Using PBE in Quantum ESPRESSO, I searched for the thickness of a film with (110) faces at which the ionisation energy of NaCl (rock salt) equals 6.094 eV, within a tolerance of 0.009 eV. As it stands, we can compute results at 6, 10.1, 14.1 and 18.1 Å and at no other settings.

The calculation at 10.1 Å, the first of the series, gave 6.231 eV.

This value is too high. As one run does not show which way to go, I tried 18.1 Å next, which gave 6.272 eV.

The last step went the wrong way, so the next run was on the other side, at 6 Å. It gave 6.091 eV.

With this result the target is met within the tolerance, after three runs.